**Selecting from crystals of space group P4/nmm by formation energy**

One candidate at a time, the formation energy is calculated with r2SCAN+SOC in the unnamed plane-wave code until one of 11 crystals of space group P4/nmm gives -0.9623 eV/atom within 0.0500 eV/atom. Candidates and their mean nearest-neighbour distance from prior calculations:

```
candidate,mean nearest-neighbour distance (Å)
ThCu2Pb2,2.7461
ThAs2,2.9586
ThCu2Sn2,2.7145
ThSb2,3.1889
InCu2,2.5732
ThCu2Ge2,2.5763
Lu2BiP,2.7190
ThCu2Si2,2.5415
TaSiAs,2.6074
ThP2,2.8666
Cu2Sn,2.5727
```

Guide for the search: in crystals of space group P4/nmm, earlier results pair a larger mean nearest-neighbour distance mostly with a lower formation energy. For TaSiAs, calculated first, the result is -0.5464 eV/atom. The result is too high. The next candidate is ThCu2Pb2, with a larger mean nearest-neighbour distance of 2.7461 Å. It gives -0.1271 eV/atom. The result for ThCu2Pb2 moved away from the target, against the rule of thumb. The mean nearest-neighbour distance is not all that counts. A larger mean nearest-neighbour distance should lower the result. Candidate ThSb2 (3.1889 Å) gives -0.9310 eV/atom. This crystal meets the target within tolerance, found after three runs. End of search.